The question here is which biaxial strain in the (0001) plane brings the mean nearest-neighbour distance of C (R-3m) to 1.4348 Å within 0.0030 Å, and we address it with GFN1-xTB in tblite 0.8.0. Runs were possible at -1.2, 0, +1.2 and +2.4 % and at no other settings, which limits the question to these points.

The first run, at 0 %, gives 1.4188 Å.

The value so far was too low. Because stretching a crystal usually moves its atoms apart, the next run used +1.2 %, which gave 1.4359 Å.

This lies within the tolerance, so the search ends here.

An interpolation between the runs places an exact value of 1.4348 Å at roughly +1.12 %.